For SnO2 (Pbcn), we searched for the share of Sn replaced by Hf yielding a mean nearest-neighbour distance of 2.0517 Å within 0.0004 Å, with each run calculated at the MACE-MPA-0 level in MACE 0.3.16. Runs can be carried out only at 0, 25, 50, 75 and 100 %, with no intermediate settings.

At 25 %, the initial run returns 2.0588 Å. Being too high, this value called for a second run to establish the direction, and at 0 % we find 2.0626 Å.

The linear estimate based on the last two runs is about 72 %, and the closest setting that can be used, 75 %, gives 2.0516 Å. This agrees with the target of 2.0517 Å within the tolerance, and the search therefore ends here.